**Pressure required for a given density of CrInFeCu (P4mm)**

For CrInFeCu (P4mm), the pressure is adjusted until the calculated density lies within 0.02 g/cm³ of 8.42 g/cm³. All runs use SevenNet-l3i5 in SevenNet. The set of permitted settings is restricted to 0, 2, 4 and 8 GPa.

The first run, at 8 GPa, gives 8.68 g/cm³. Present result: too high. Relevant relation: pressure raises the density. Next setting: 2 GPa. Result at 2 GPa: 8.31 g/cm³. Assuming a straight line through the last two results, the target lies near 3.8 GPa. The run is made at the closest available setting, 4 GPa, and gives 8.43 g/cm³. The deviation from 8.42 g/cm³ is within the tolerance. The search is complete after three runs.